The lattice parameter a of Zn4SeS3 (P-43m) is to be brought to 5.196 Å, within 0.010 Å. The required pressure is found by runs with rSCAN, done in GPAW 26.7.0. Runs are possible only at 0, 5, 10 and 15 GPa.

At 0 GPa, a first value of 5.445 Å is obtained. 5 GPa is chosen next. The reason is that the current value is too high and pressure usually shortens the lattice parameters. The run at 5 GPa gives 5.343 Å. The target is placed at about 12.2 GPa by a straight line through the last two runs. The run at 10 GPa, the nearest setting, gives 5.261 Å. From a linear estimate, the target is expected near 14.0 GPa. So 15 GPa is used, as the closest setting. The result is 5.193 Å. This lies within the tolerance of the target. The search is finished after four runs.